### Setting the share of As replaced by Sb to reach a wanted density for AlAs (zinc blende)

Here is a search problem. For AlAs (zinc blende), at which share of As replaced by Sb does the density come to 3.69 g/cm³ within 0.02 g/cm³? The runs use r2SCAN in VASP. Keep in mind that results can be obtained for 0, 25, 50, 75 and 100 % only, so those are the settings we can check.

Run one is at 100 % and yields 4.18 g/cm³. We began at one end of the range and got a value above the target. The search can only continue in one direction now. Trying 50 % gives 3.99 g/cm³. The direction was right, so we continue further, to 25 %. The result is 3.86 g/cm³. That step helped but fell short. Going on to 0 % gives 3.70 g/cm³. We are within the tolerance now, and the search stops.

For reference, here are all the runs from this exercise, in the order they were carried out.

| share replaced (%) | density (g/cm³) |
|---|---|
| 100 | 4.18 |
| 50 | 3.99 |
| 25 | 3.86 |
| 0 | 3.70 |